Searching among crystals with the zinc-blende structure for a prescribed longitudinal speed of sound

Which of 9 crystals with the zinc-blende structure has a longitudinal speed of sound of 6.0 km/s, within 0.2 km/s, is examined here with TPSS in VASP, the longitudinal speed of sound being calculated for one candidate at a time. The table below lists the known mean atomic mass of each candidate.

| candidate | mean atomic mass (u) |
|---|---|
| InP | 73 |
| AlN | 20 |
| GaP | 50 |
| AlSb | 74 |
| InAs | 95 |
| AlAs | 51 |
| CdSe | 96 |
| AlP | 29 |
| GaAs | 72 |

Earlier results indicate that, within crystals with the zinc-blende structure, the longitudinal speed of sound mostly falls as the mean atomic mass rises: those with a higher mean atomic mass have a lower longitudinal speed of sound. The search was directed on this basis.

For AlP, the first crystal calculated, the longitudinal speed of sound comes out as 8.0 km/s.

This result is too high, so a crystal with a higher mean atomic mass is taken next: AlAs, with a mean atomic mass of 51 u. It gives 5.9 km/s.

This crystal meets the target within the tolerance and is thus the one being looked for.